### How the pressure sets the minimum direct gap of Si2GeN4 (R3m)

For Si2GeN4 (R3m), we look for the pressure that brings the minimum direct gap to 2.628 eV, allowing a tolerance of 0.010 eV. Each run is an LDA calculation in VASP 6.6.1. We take the crystal structures as relaxed earlier with r2SCAN. Calculations can be run only at the settings 0, 4, 8 and 16 GPa.

At 8 GPa, the first calculation yields 2.683 eV. The value is above the target. With only one run we cannot yet tell the direction, so we try 4 GPa next, which gives 2.626 eV. That lies close enough to the target of 2.628 eV, and the search is complete after two runs.